Pressure as a control on the density of LuAgPF (R3m)

Our target is a density of 8.62 g/cm³ for LuAgPF (R3m), within 0.03 g/cm³. We vary the pressure and calculate each setting with PBE+D3(BJ) in VASP. Here the calculation accepts only a few settings, namely 0, 2, 4 and 8 GPa.

A first calculation at 8 GPa gives 9.07 g/cm³.

So far the result is too high. We know that pressure raises the density. This points us to 2 GPa, and the run there gives 8.61 g/cm³. We are now within the tolerance, so no further run is needed. The search takes two runs in total.